Point defects in crystals that contain germanium: screening for a given defect formation energy

Goal: find which of 11 point defects in crystals that contain germanium comes to a defect formation energy of 1.75 eV, within 0.10 eV. I ran PBE+D3(BJ) in VASP, one candidate after another.

The maximum shift of a host atom of each candidate is already known from earlier calculations, and I list it in the table below.

| candidate | crystal structure | defect | max. shift of a host atom (Å) |
|---|---|---|---|
| GeSnSe3S | P3m1 | Se vacancy (site 3 of 3), cell of 23 atoms | 0.143 |
| GeSnSe4 | P-3m1 | Ge vacancy, cell of 35 atoms | 0.413 |
| Ge2CO2 | I-4m2 | Ge-on-C antisite, cell of 25 atoms | 0.334 |
| Ge2Sn | P-6m2 | Ge interstitial, cell of 37 atoms | 0.088 |
| Ge | diamond | F interstitial, cell of 33 atoms | 0.030 |
| GeSn2Se6 | C2/m | Ge-on-Sn antisite, cell of 27 atoms | 0.120 |
| GeSn3Se6S2 | P-3m1 | H interstitial, cell of 37 atoms | 0.223 |
| GeSnO4 | Cmmm | Sn-on-Ge antisite, cell of 24 atoms | 0.124 |
| Be2SiGeAs4 | I-4 | Si vacancy, cell of 39 atoms | 0.246 |
| CdGe2SnTe2 | R3m | Ge vacancy (next to 1 Cd and 3 Ge), cell of 23 atoms | 0.649 |
| GeSeS | P3m1 | Se-on-S antisite (site 1 of 2), cell of 24 atoms | 0.025 |

I chose the next candidate using a trend from earlier results for point defects in crystals that contain germanium: where the maximum shift of a host atom is larger, the defect formation energy is mostly higher as well.

The first candidate is the Sn-on-Ge antisite in GeSnO4, and its defect formation energy comes out as -0.21 eV. Too low. I moved to the Ge vacancy in GeSnSe4, whose maximum shift of a host atom is larger at 0.413 Å, and got 1.85 eV. This crystal is the match, and the search is finished after two runs.